Adjustment of biaxial strain in the (001) plane to meet a band gap specification for MnSbSe2I (C2/m)

The task is to locate the biaxial strain in the (001) plane at which MnSbSe2I (C2/m) reaches a band gap of 0.39 eV, with a tolerance of 0.01 eV. Calculations were done with PBE in VASP. Only the following settings can be checked: 0, +1.5, +3 and +4.5 %.

Run 1 was made at 0 % and gave 0.51 eV. The first run used the setting at one end of the range, and its value came out too high. Only settings on one side remain, so +3 % is next. It gives 0.39 eV. That is within tolerance of the target, so the search stops here.